Which biaxial strain in the (001) plane brings B2SbAs (P-4m2) to the desired mean nearest-neighbour distance

At which biaxial strain in the (001) plane does the mean nearest-neighbour distance of B2SbAs (P-4m2) reach 2.1810 Å, within 0.0020 Å? To answer this I ran calculations with PBE in Quantum ESPRESSO 7.5. Only the settings -2, -1, 0, +1 and +2 % can be run, and no values in between.

I began at 0 %, which gave 2.1562 Å.

With the result too low, I relied on the fact that stretching a crystal usually moves its atoms apart. That points towards +2 %, which gave 2.1797 Å. As this is within the tolerance, no further runs were needed. The search took two runs in total.